Question: which strain along [100] under uniaxial stress brings the minimum direct gap of KNbO3 (Amm2) to 2.99 eV, within 0.03 eV? Method: PBEsol in GPAW 26.7.0. Before these calculations, each structure had been relaxed with PBE. Calculations can be run at -2, -1, 0, +1 and +2 % and at no other settings.

At -1 %, the first result is 3.14 eV. Too high. A single run cannot show the direction, so +1 % is tried next. It gives 2.88 eV. The last two points, joined by a straight line, meet the target at about +0.2 %. The closest setting on offer is 0 %. There the value is 3.01 eV. This is within the tolerance of the target. The search ends.